The task is to find, among 13 crystals of space group P6_3/mcm, one with a maximum zone-centre phonon frequency without LO shift of 746.35 cm⁻¹ to within 20.00 cm⁻¹. Candidates are calculated one by one with PET-OMat-S in UPET.

Earlier calculations give the bulk modulus of every candidate, as set out in the following table.

```
candidate,bulk modulus (GPa)
Nb5C6,235
Mn5Ga3,76
Ta5C6,254
Zr3Ti2Ge3,122
Th5Sn3,69
Hf3Ga3Mo2,142
Hf3Ti2Ge3,131
Zr3W2Si3,169
W5Ge3,216
Ti2Nb3Ge3,158
Zr3C2N,225
Ta5P6,103
Mn5Sn3,61
```

Within crystals of space group P6_3/mcm, earlier work shows that a higher maximum zone-centre phonon frequency without LO shift is mostly found together with a higher bulk modulus, and candidates are chosen accordingly.

Starting with Ti2Nb3Ge3, one obtains 385.44 cm⁻¹.

With the result below the target, Ta5C6 follows, having a bulk modulus of 254 GPa, which is higher. Its result is 732.43 cm⁻¹.

The result falls within the tolerance of the target, so this is the crystal being sought.